This report tracks a search for the biaxial strain in the (0001) plane that brings the volume per atom of TaNbAg2O6 (R3) to 11.66 Å³ within 0.03 Å³, using PBEsol in GPAW. Calculations can be run at -3, -1.5, 0, +1.5 and +3 % and at no other settings.

The first result, at +1.5 %, is 12.14 Å³. It is known that stretching a crystal usually gives it more volume. With the value too high, the next setting is 0 %, and it gives 11.98 Å³. A straight line through the last two runs reaches the target at about -3.0 %. The nearest available setting, -3 %, gives 11.67 Å³. The result meets the target of 11.66 Å³ within tolerance, and the search is complete.